**Finding the biaxial strain in the (0001) plane that gives LaLuO3 (P3m1) a target mean nearest-neighbour distance**

We run VASP with PBEsol at several values of the biaxial strain in the (0001) plane until the mean nearest-neighbour distance of LaLuO3 (P3m1) lies within 0.0005 Å of 2.2698 Å. Runs are possible only at -2, -1, 0, +1 and +2 %, and the search therefore stays within this set.

We begin with a run at -1 %. It gives 2.2683 Å. So far the value is too low. We know that stretching a crystal usually moves its atoms apart. The next run therefore uses 0 % and returns 2.2701 Å. This is close enough to the target of 2.2698 Å, and the protocol ends after two runs.